# The strain along [100] under uniaxial stress at which Pb6Te2SeS3 (C2/m) attains a given transverse strain

The task is to find the strain along [100] under uniaxial stress that brings the transverse strain of Pb6Te2SeS3 (C2/m) to 0.30 %, within 0.05 %, with PBE calculations in the unnamed plane-wave code. Calculations are available only at -1.6, -0.8, +0.8 and +1.6 %.

Starting at +0.8 %, the result is -0.26 %.

The result is too low, and because a crystal that is stretched in one direction usually shrinks across it, the search moves to -0.8 %, where the value is 0.27 %. The result meets the target of 0.30 % within the tolerance, so the search stops here.